This search looks for the biaxial strain in the (001) plane at which the mean nearest-neighbour distance of NbAlFe2 (Heusler) comes to 2.584 Å, to within 0.002 Å. PBE calculations, run in CP2K. The available settings are -1.5, -0.75, 0, +0.75 and +1.5 %, and no others can be run.

The starting run, at 0 %, yields 2.565 Å. As stretching a crystal usually moves its atoms apart, a value that is too low calls for a step toward +0.75 %. That run gives 2.573 Å. A straight line through the last two runs reaches the target near +1.78 %. Nearest available setting +1.5 % gives 2.583 Å. That meets the target of 2.584 Å within tolerance. Search closed after three runs.